Calculations with SevenNet-l3i5 in SevenNet are carried out at several values of the biaxial strain in the (001) plane until the mean nearest-neighbour distance of TiNbC2 (P4/mmm) lies within 0.001 Å of 2.196 Å. Results can be obtained at 0, +1.5, +3 and +4.5 % and at no other setting.

The initial run is made at 0 % and gives 2.207 Å.
At the extreme setting used first, the value was too high. This leaves only the settings on one side to be tried. The run at +1.5 % gives 2.197 Å.
This falls within the tolerance of the target, so the search ends.